Finding a target band gap among crystals that contain hydrogen

This entry follows a search among 10 crystals that contain hydrogen for a band gap of 3.8 eV, to within 0.2 eV. Each candidate was calculated in turn with PBE in VASP.

The mean atomic mass of every candidate is already known and is listed below.

```
candidate           structure  mean atomic mass (u)
LiAgPtH2                 C2/c                 62.38
ZrFeH2                   Cmmm                 37.27
KPH2                   P2_1/m                 18.02
CsCaH3       cubic perovskite                 35.20
GaH3                    Fd-3m                 18.19
SrAs2H4O8                 P-1                 24.63
KHF2                   I4/mcm                 19.53
FePb2H6                 Fm-3m                 52.92
NaLiH4Cl2O2              Cmcm                 13.69
VMoH                       Cm                 49.30
```

For crystals that contain hydrogen, previous calculations suggest a simple rule: where the mean atomic mass is higher, the band gap is mostly smaller. The next candidate is picked accordingly.

The first candidate is ZrFeH2, whose band gap comes out at 0.0 eV. That is too low, so a crystal with a lower mean atomic mass comes next: NaLiH4Cl2O2, with a mean atomic mass of 13.69 u. It gives 5.1 eV. A linear estimate from the last two results points to a mean atomic mass near 19.70 u. The closest remaining candidate is KHF2, at 19.53 u, which yields 6.9 eV. With KHF2 the value went the wrong way, contrary to the rule of thumb. Clearly the mean atomic mass does not decide everything, and the search goes on. Since the value is too high, the next candidate should have a higher mean atomic mass. That is CsCaH3, at 35.20 u, and it yields 3.2 eV. The result lies below the target. We therefore moved to a lower mean atomic mass and tried SrAs2H4O8 (24.63 u), which gives 3.8 eV. That matches the target of 3.8 eV, and the search ends with this crystal.